To establish the strain along [100] under uniaxial stress that gives Li4BrCl3 (Cmmm) a band gap of 5.42 eV (tolerance 0.01 eV), a series of PBE calculations was performed with VASP. Runs are available at -3, -2, -1 and 0 % and at no other settings.

We began at −2 %, which yielded 5.54 eV. As this exceeds the target and the direction of change was not yet known, we performed a further calculation at −1 %, which yielded 5.48 eV. The last two results, joined by a straight line, point to about 0.0 %. A calculation at the nearest available setting, 0 %, gave 5.42 eV. With this value inside the tolerance, the search was concluded.